Here we search for the biaxial strain in the (100) plane that brings the in-plane stress of HfNb2VN4 (P2/m) to 4.4 GPa, to within 0.5 GPa. Each trial is a calculation with PET-OMAD-S in UPET. Only -1.6, -0.8, +0.8 and +1.6 % are available as settings for the runs, and any answer must be chosen from among them.

To get started, we calculate at -0.8 % and obtain -3.3 GPa. Since the result so far is too low and since more stretching needs more tensile stress, the sensible next step is +0.8 %. Running it gives 3.4 GPa.

The last step went in the right direction but not far enough, so we continue further to +1.6 %. This gives 6.0 GPa. The search stops at this point because the target 4.4 GPa falls between the results of the neighbouring settings +0.8 % and +1.6 %, and both lie outside the tolerance. The closer one is +0.8 %, giving 3.4 GPa. Interpolating along a straight line between the two results places the target at about +1.11 %.